Among 11 crystals that contain cadmium, the search looks for a density of 5.26 g/cm³, allowing 0.10 g/cm³. Each candidate is calculated separately with r2SCAN in VASP. The following table gives the mean atomic mass of each candidate, known before the search.

| candidate | structure | mean atomic mass (u) |
|---|---|---|
| MgZnCd4S6 | P3m1 | 61.0 |
| Cd3SnTeSe3 | P3m1 | 102.6 |
| Cd2SeS | Pmmn | 84.0 |
| Cd8Te5Se3 | Pm | 110.9 |
| Cd2Pb2TeSe2S | Pm | 119.6 |
| Cd3HgTe3Se | Cm | 124.9 |
| SrCaCd4As4 | C2/m | 87.7 |
| CdS | R3m | 72.2 |
| Cd4TeSeS2 | Amm2 | 90.0 |
| CdHg4Se5 | Imm2 | 131.0 |
| RbCdF3 | cubic perovskite | 51.0 |

The choice of the next candidate follows a trend from earlier results for crystals that contain cadmium: where the mean atomic mass is higher, the density is mostly higher as well.

First, Cd3HgTe3Se is calculated. Result: 6.15 g/cm³.

This is too high, so the next candidate has a lower mean atomic mass: Cd8Te5Se3, with 110.9 u. It gives 5.62 g/cm³.

By a linear estimate, the target corresponds to a mean atomic mass of about 101.4 u. Among the remaining crystals, Cd3SnTeSe3 at 102.6 u is closest. It gives 5.29 g/cm³.

The search ends with this crystal.